Search for the share of Ge replaced by Si that brings the volume per atom of HfGe2N4 (R3m) to 11.13 Å³, within 0.07 Å³, using SevenNet-l3i5 calculations in SevenNet. Calculations are limited to the settings 0, 25, 75 and 100 %.

The first calculation, at 75 %, comes out at 10.60 Å³. Result below target, direction not yet known. A further run at 25 % gives 11.18 Å³. That meets the target of 11.13 Å³ within tolerance. No further runs needed.